This search varies the share of Sr replaced by Ca for SrPb3 (Cu3Au type) until its density comes within 0.007 g/cm³ of 9.340 g/cm³. Each run uses r2SCAN in VASP. Runs are possible only at 0, 25, 50, 75 and 100 %.

The first try uses 75 % and yields 9.238 g/cm³. The result falls short of the target. With one run the direction is unknown, so the next run uses 50 %, which gives 9.270 g/cm³. The direction is right, but the step is too short. At 25 %, the value becomes 9.303 g/cm³. The last step went the right way but not far enough, so the next run goes on to 0 %. It gives 9.339 g/cm³. This lies within the tolerance, so the search ends after four runs.